## Determination of the pressure yielding a specified lattice parameter c for Y2Al8Co (P4/mmm)

A lattice parameter c of 10.656 Å, within 0.020 Å, was sought for Y2Al8Co (P4/mmm) by varying the pressure. All runs were performed with rSCAN in VASP 6.6.1. Runs are restricted to the settings 0, 5, 10 and 15 GPa.

A first run was made at 0 GPa and gave 11.118 Å. The result up to this point was too high. This, together with the fact that pressure usually shortens the lattice parameters, led to 10 GPa being calculated next, and 10.787 Å was obtained. By a linear estimate, the target is reached at about 14.0 GPa. The run at the nearest setting, 15 GPa, yielded 10.659 Å. This result is within the tolerance, so the search was concluded.